The aim is the biaxial strain in the (0001) plane giving Cd2SeS (R3m) a mean nearest-neighbour distance of 2.5379 Å, within 0.0010 Å, found by PBEsol calculations in VASP. Values exist only at -3, -2, -1 and 0 %, with no intermediate settings.

The search starts at 0 %, with 2.5534 Å. It is known that stretching a crystal usually moves its atoms apart. As the value obtained so far is too high, -1 % is chosen next and yields 2.5455 Å. By a straight line through the two latest runs, the target lies at about -2.0 %, so -2 % is next, giving 2.5378 Å. The result matches the target of 2.5379 Å within the tolerance, so the search ends after three runs.